Among 11 crystals of space group Cm, the one with a minimum direct gap of 2.2 eV is to be found, to within 0.1 eV. The candidates are calculated one at a time in VASP 6.6.1 with r2SCAN+D3(BJ).

The mean nearest-neighbour distance of each candidate is known from earlier calculations and is listed in the following table.

| candidate | mean nearest-neighbour distance (Å) |
|---|---|
| InSb3Te6 | 2.983 |
| WMoSe4 | 2.526 |
| W3MoTeS7 | 2.424 |
| W3MoTe4Se4 | 2.593 |
| BiSb3Te2Se4 | 2.834 |
| Sb4Te2Se3S | 2.841 |
| Sc4Bi2Te8Se | 2.873 |
| AlGa2Tl3Se3S3 | 2.497 |
| Mo3TeSe5 | 2.545 |
| GaAlP2 | 2.352 |
| Zr4TeSe4S3 | 2.632 |

From earlier results it is known that, for crystals of space group Cm, the minimum direct gap is mostly smaller when the mean nearest-neighbour distance is larger. This rule, which is limited to crystals of space group Cm, is followed here. The search is started with AlGa2Tl3Se3S3. Its minimum direct gap comes out as 0.6 eV. This result is too low, so a crystal with a smaller mean nearest-neighbour distance is chosen next: GaAlP2, whose mean nearest-neighbour distance is 2.352 Å. It gives 2.1 eV. This crystal is therefore the one that was looked for, and the search is complete.